Among 14 crystals of space group P2/m, we look for a bulk modulus of 32.9 GPa within 8.0 GPa. Candidates are run one after another, with SevenNet-l3i5+D3(BJ) in SevenNet.

Earlier calculations give the formation energy of each candidate. They are listed below.

| candidate | formation energy (eV/atom) |
|---|---|
| AlGaCu2O4 | -1.722 |
| ScAlCu2O4 | -2.194 |
| Sc5GaN6 | -1.784 |
| Sc5AlN6 | -1.942 |
| Si2GeSnO8 | -2.150 |
| YSc5N6 | -2.045 |
| Sc5InN6 | -1.733 |
| GeSn3O8 | -1.712 |
| Bi4Se3S3 | -0.433 |
| Si3GeO8 | -2.465 |
| BiSbTe3 | -0.195 |
| RbY2AgF8 | -3.431 |
| Cd4SiGeO8 | -1.540 |
| Cd4SiSnO8 | -1.537 |

Earlier results show a trend for crystals of space group P2/m. A higher formation energy usually comes with a lower bulk modulus. We choose candidates with this in mind.

First candidate: Cd4SiGeO8, with 172.5 GPa. Too high. Next is Bi4Se3S3, whose formation energy is higher, at -0.433 eV/atom. The result is 29.8 GPa. That matches 32.9 GPa. The search ends after two runs.